Goal: a lattice parameter a of 7.0907 Å ± 0.0070 Å for Cd4Te2SeS (Pm), by varying the pressure. Calculations: LDA, CP2K 2026.2. The calculations can be run at 0, 1, 2 and 4 GPa and at no other setting.

The first run, at 0 GPa, gives 7.1773 Å. Value too high. Since pressure usually shortens the lattice parameters, next: 2 GPa, giving 7.0941 Å. This is within the tolerance of the target, so the search ends.